## Finding a crystal with a given band gap among crystals of three elements

The target is a band gap of 4.949 eV, within 0.200 eV. The candidates are 11 crystals of three elements. Each is calculated in turn with PBE in CP2K. All structures had been relaxed with LDA before this step. We already know the mean atomic mass of every candidate. The table lists these values.

\begin{tabular}{lrr}
\hline
candidate & structure & mean atomic mass (u) \\
\hline
ZrHfO4 & Pmmn & 55.62 \\
Sc4InN5 & R-3m & 36.47 \\
Sc2VN3 & P-3m1 & 30.48 \\
La3LuO6 & Cm & 68.77 \\
ZrSiO4 & I4\_1/amd & 30.55 \\
MgZnF4 & Cmmm & 27.61 \\
TiNiGe & Pnma & 59.73 \\
TiTaN2 & P4/mmm & 64.21 \\
ZrHf2C3 & Immm & 80.71 \\
TaW2N3 & P-6m2 & 98.44 \\
TaNbO5 & Pm & 50.55 \\
\hline
\end{tabular}

The choice rests on earlier results for crystals of three elements. There, a higher mean atomic mass mostly comes with a smaller band gap. The first calculation is for Sc4InN5. It yields 0.435 eV. The value falls short of the target. We pick a lower mean atomic mass. MgZnF4 has 27.61 u and yields 5.087 eV. This crystal meets the target of 4.949 eV. The search stops here.